This memo records a search among 12 crystals that contain arsenic for an isotopically pure lattice thermal conductivity at 300 K of 4 W/(m K) within 1 W/(m K), calculating one candidate at a time with PET-MAD-S 1.6 in UPET. Candidate transverse speeds of sound from earlier calculations are tabulated below.

```
candidate	structure	transverse speed of sound (km/s)
AlIn2AsP2	P3m1	2.7
Al4GaAs5	I-4	3.2
Al5SbAsP3	R3m	3.6
GaB2SbAs2	P3m1	3.5
Ga2InBi2As	I-4m2	1.9
Al3Ga3Sb5As	P3m1	2.5
Al3In2As3P2	R3m	2.9
Ga2In3As5	Imm2	2.4
GaInSbAs	P3m1	2.3
RbSnAs	P6_3mc	1.8
Al3B2As3P2	R3m	4.1
MgSnAsP	I2_12_12_1	2.5
```

Among crystals that contain arsenic, transverse speed of sound and isotopically pure lattice thermal conductivity at 300 K mostly rise together in earlier results: a higher transverse speed of sound goes with a higher isotopically pure lattice thermal conductivity at 300 K. The search uses this.

First run: Ga2In3As5, giving 15 W/(m K).

To bring the value down, a crystal with a lower transverse speed of sound is taken: Ga2InBi2As, at 1.9 km/s. Its result is 5 W/(m K).

This crystal satisfies the requirement, so no further candidates are checked. Total: two runs.